Finding a match for a specified minimum direct gap among single layers that contain selenium

To find a crystal among 8 single layers that contain selenium whose minimum direct gap equals 1.6 eV within 0.1 eV, we calculated the minimum direct gap candidate by candidate using LDA in SIESTA. The following table gives, for each candidate, the mean nearest-neighbour distance known from earlier calculations.

| candidate | mean nearest-neighbour distance (Å) |
|---|---|
| Ge2Bi2Se5 | 2.8203 |
| Bi2Sb2Te5Se | 3.0151 |
| W2MoSe6 | 2.5317 |
| Sn2SeS3 | 2.5993 |
| Ga2In2SeS3 | 2.3876 |
| GaBiTeSe2 | 2.7542 |
| GaIn2Se3 | 2.5072 |
| Bi4Te3Se3 | 2.9504 |

Earlier results for single layers that contain selenium link a larger mean nearest-neighbour distance to a smaller minimum direct gap in most cases, and this tendency served as a guide in choosing among them.

For the first candidate, Ge2Bi2Se5, we obtain a minimum direct gap of 0.8 eV. This is below the target, so we turned to a crystal with a smaller mean nearest-neighbour distance, namely GaIn2Se3 (2.5072 Å), which gives 2.0 eV. A straight line through the last two results puts the target at a mean nearest-neighbour distance of about 2.6116 Å. Of the candidates left, Sn2SeS3 comes nearest, with 2.5993 Å. It gives 1.0 eV. A straight line through the last two results puts the target at a mean nearest-neighbour distance of about 2.5440 Å. Of those left, W2MoSe6 comes nearest (2.5317 Å), and it gives 1.6 eV. This candidate is accordingly the crystal in question, which brought the search to an end.